# Tuning the density of states near the Fermi level of Co3PtSi4 (R3) by share of Si replaced by Ni

Target: a density of states near the Fermi level of 0.34 states/eV per atom for Co3PtSi4 (R3), within 0.01 states/eV per atom. Setting: share of Si replaced by Ni. Method: PBEsol in the unnamed code. Calculations are available only at 0, 6.25, 12.5 and 25 %.

At 6.25 %, the result is 0.38 states/eV per atom. This is too high. One run does not show which way to go. A second run at 12.5 % gives 0.57 states/eV per atom. The result moved away from the target. A run on the other side, at 0 %, yields 0.35 states/eV per atom. The target is reached within the tolerance. In total, three runs were made.

All runs described above are listed below in order.

```
share replaced (%)  DOS within 0.4 eV of the Fermi level (states/eV per atom)
6.25                                                                     0.38
12.5                                                                     0.57
0                                                                        0.35
```